You wanted to know at which pressure Al2O3 (R-3c) has a density of 3.954 g/cm³, to within 0.005 g/cm³. I ran PBE+D3 in CP2K at several settings to find out. For the setting itself, the options are limited to 0, 1.5, 3 and 6 GPa.

At 0 GPa, the first result was 3.926 g/cm³. With the current value too low, and given that pressure raises the density, the sensible next step was 1.5 GPa. It produced 3.951 g/cm³. That was close enough, so the search ended after two runs.